## MgZn2O3 (Cmc2_1): setting the strain normal to the plane by adjusting the biaxial strain in the (010) plane

The question was at which biaxial strain in the (010) plane the strain normal to the plane of MgZn2O3 (Cmc2_1) reaches -1.66 %, to within 0.20 %. I've tried to answer it with rigid-ion Morse calculations in LAMMPS. I should mention that I'm limited to -2, -1, +1 and +2 %, and runs at any other setting aren't possible.

Starting at -2 %, I obtained 2.50 %. Because a crystal that is stretched in a plane usually gets thinner across it, a value that is too high tells you which side of the range to search. I therefore went to +1 % and got -1.22 %.

The last step helped but fell short, so the next run went further, to +2 %. The result was -2.44 %. None of the available settings gets within the tolerance. The target of -1.66 % sits between the results for +1 % and +2 %, adjacent settings, and the better of them is +1 % with -1.22 %. A linear interpolation suggests the target would be reached at about +1.4 %.